Finding the biaxial strain in its plane that gives Bi5SbTe9 (single layer) the wanted minimum direct gap

We look for the biaxial strain in its plane at which Bi5SbTe9 (single layer) has a minimum direct gap of 1.13 eV, within 0.01 eV, and run PBEsol+D3(BJ) calculations in GPAW to find it. The crystal structures used here are relaxed beforehand with PBEsol. The workflow accepts only -1, -0.5, 0, +0.5 and +1 % as settings, so the answer has to come from this list.

At -0.5 %, the first calculation yields 1.21 eV. The value is too high. With only one run we cannot tell the direction, so a second run at -1 % follows and gives 1.23 eV. A straight line through the last two runs reaches the target at about +1.50 %. The nearest available setting is +1 %, which gives 1.13 eV. That is within the tolerance, so no further runs are needed.